Which of 11 crystals of four elements has a transverse speed of sound of 3.4 km/s, to within 0.1 km/s? I answer it with SevenNet-0 in SevenNet, one candidate after another.

We already have the volume per atom for every candidate from earlier calculations. They are:

| candidate | structure | volume per atom (Å³) |
|---|---|---|
| Na2NbVO6 | Fm-3m | 11.78 |
| Al2TeSeS | Cc | 28.27 |
| ZrHfAl4C5 | R3m | 12.05 |
| CaMgCdO3 | C2/m | 14.71 |
| NiPd2IrGe2 | P2_1/m | 14.86 |
| TaNbSiC | R3m | 14.24 |
| LaNbSi2O8 | I-4m2 | 12.17 |
| CuAgSi4As6 | Cm | 22.01 |
| MoSnPbO6 | P312 | 15.14 |
| Al5SbAs2P2 | R3m | 23.39 |
| NbVCN | P3m1 | 10.42 |

Earlier results for crystals of four elements show that those with a larger volume per atom mostly have a lower transverse speed of sound, and I use that to guide the choice.

CaMgCdO3 goes first, at 2.8 km/s. Since the result lies below the target, I pick Na2NbVO6, whose volume per atom is smaller at 11.78 Å³. It gives 4.5 km/s. A linear estimate places the target at a volume per atom near 13.68 Å³. Among the remaining crystals, TaNbSiC with 14.24 Å³ is closest. It gives 2.7 km/s. Going by a straight line through the last two results, the target lies near a volume per atom of 13.28 Å³. The closest remaining candidate is LaNbSi2O8, at 12.17 Å³, which gives 3.4 km/s. This lies within the tolerance, so the search ends with this crystal after four runs.